For Al2FeNi (Heusler), the share of Ni replaced by Co is sought at which the volume per atom equals 11.741 Å³ within a tolerance of 0.007 Å³. The calculations are done with PET-OMat-S in UPET. Only the settings 0, 25, 50, 75 and 100 % are available for the runs.

The initial calculation at 0 % yields 11.810 Å³. The first run, at the extreme setting, gave a value that was too high, which leaves only one direction open. The run at 50 % comes next and yields 11.709 Å³.

A straight line through the last two runs reaches the target at about 34 %. The nearest available setting is 25 %, which gives 11.745 Å³. The result agrees with the target of 11.741 Å³ within the tolerance, so the search is complete after three runs.